Here we search for one setting. What share of Zn replaced by Cd brings the band gap of ZnS (zinc blende) to 3.44 eV? We accept any result within 0.06 eV. The runs use GPAW with TASK. Keep in mind where the structures come from. They were relaxed earlier with PBEsol. Runs are possible at 0, 25, 50 and 75 %, and at no other setting.

We start at 50 %. The result is 3.03 eV. Too low. We need a second point to see which way the value moves. At 25 % it is 3.45 eV. That meets the tolerance. No further runs are needed.